# Search of crystals that contain silicon for a given mean nearest-neighbour distance

The 11 crystals that contain silicon are searched for a mean nearest-neighbour distance of 2.6122 Å, within 0.0200 Å, by calculating one candidate at a time with LDA in GPAW 26.7.0. The table gives the mean atomic mass, already known, for every candidate.

```
candidate,mean atomic mass (u)
Si2GeC (P3m1),35.20
Zr3SiO8 (R-3m),35.81
SiSe2 (rutile),62.01
WMoSi2Ge2 (P4mm),80.20
MnCr3Si4 (R3),40.41
VSiGe (I4mm),50.55
HfTiSiGe (Pm),81.77
HfBeSi (P6_3/mmc),71.86
TiTaW2Si4 (Pmm2),88.60
WSi (CsCl type),105.96
ZrSiS (P4/nmm),50.46
```

In earlier results for crystals that contain silicon, the mean nearest-neighbour distance is mostly larger where the mean atomic mass is higher. Candidates are chosen accordingly.

1. For HfTiSiGe, the first candidate, the mean nearest-neighbour distance is 2.5448 Å.
2. Too low. Next is TiTaW2Si4, whose mean atomic mass is higher at 88.60 u, giving 2.5461 Å.
3. To bring the value up, WSi with a higher mean atomic mass (105.96 u) is calculated next: 2.6102 Å.

The value falls inside the tolerance, so the search stops with this crystal.